The pressure that brings HgSnPb2 (Cm) to the wanted Fermi velocity

For HgSnPb2 (Cm), I look for the pressure at which the Fermi velocity comes to 10.96 ×10⁵ m/s, within 0.04 ×10⁵ m/s, using PBEsol in the unnamed code. I can run the calculations at 0, 1.5, 3, 4.5 and 6 GPa and at no other settings.

I start at 0 GPa and get 10.36 ×10⁵ m/s. A value below the target came from the very first run, which used an extreme setting. Only the settings on the opposite side are left, and 3 GPa is tried next, giving 10.80 ×10⁵ m/s.

Drawing a straight line through the last two results, I expect the target near 4.1 GPa. I run the nearest available setting, 4.5 GPa, and get 10.98 ×10⁵ m/s. It falls within the tolerance, which ends the search after three runs.